# Matching a wanted transverse speed of sound within crystals that contain oxygen

Which of 11 crystals that contain oxygen has a transverse speed of sound of 3.014 km/s, within 0.100 km/s? To find out, I calculated the transverse speed of sound with r2SCAN in the unnamed code for one candidate after another. The table below gives the known mean atomic mass of every candidate.

```
candidate          structure  mean atomic mass (u)
SrBiSbO6                P312                    57
Si3GeO8                 P2/m                    24
Na2TaNbO6             P4/mmm                    42
SrSn2PbO6             P4/mmm                    63
YAlO3       cubic perovskite                    33
Zn3CdO4                Pm-3m                    47
GdY3Sc4O12                Pm                    40
GeO2                    Pa-3                    35
Zn2SnO4               spinel                    45
Ga2GeO5                 C2/c                    37
Y2Au2SO3                  Pm                    81
```

Earlier results show that, among crystals that contain oxygen, a higher mean atomic mass mostly goes with a lower transverse speed of sound. This guided which candidate I tried next.

1. I calculated GdY3Sc4O12 first. The result was 4.077 km/s.
2. Too high. I picked Zn3CdO4 next, with a higher mean atomic mass of 47 u, and obtained 3.030 km/s.

Zn3CdO4 gives 3.030 km/s, close enough to 3.014 km/s. In total I needed two runs.